One of 12 crystals of two elements is to be identified whose minimum direct gap comes to 2.54 eV, within 0.20 eV. The candidates are calculated in turn with revTPSS in VASP. The crystal structures had previously been relaxed with r2SCAN. The following table lists the candidates together with the mean atomic mass of each, already known.

| candidate | structure | mean atomic mass (u) |
|---|---|---|
| NaSb | P2_1/c | 72 |
| Sc2Se3 | Pnma | 65 |
| Y2O3 | Ia-3 | 45 |
| SnO2 | Cc | 50 |
| In2O3 | R-3c | 56 |
| GeC | wurtzite | 42 |
| SiC | R3m | 20 |
| Nb2O5 | Pbam | 38 |
| Al2O3 | C2/m | 20 |
| Si7Ge | Pm | 34 |
| CdSe | wurtzite | 96 |
| PbS | rock salt | 120 |

Within crystals of two elements, those with a higher mean atomic mass have in earlier results mostly shown a smaller minimum direct gap. The next candidate is chosen with this in mind.

1. For GeC, the first candidate, the calculation gives 2.93 eV.
2. Being above the target, the result points to a crystal with a higher mean atomic mass. For SnO2, with 50 u, the calculation gives 2.53 eV.

The crystal thus meets the target of 2.54 eV, and no further candidate is examined.